On the dependence of the volume per atom of GeSnPb2 (P-4m2) on strain along [110] under uniaxial stress

This section determines the strain along [110] under uniaxial stress at which GeSnPb2 (P-4m2) attains a volume per atom of 34.697 Å³, within 0.010 Å³, using PBEsol calculations carried out in VASP. Calculations are available at -3, -2, -1 and 0 % and at no other settings.

A first calculation is made at 0 % and returns 34.764 Å³.

With the current result too high, the next step follows from the fact that stretching a crystal usually gives it more volume. That step is -2 %, and its value is 34.619 Å³.

The linear estimate from the last two runs is about -0.9 %, and the nearest available setting, -1 %, yields 34.692 Å³.

The target of 34.697 Å³ is thereby met within the tolerance, after three runs in all.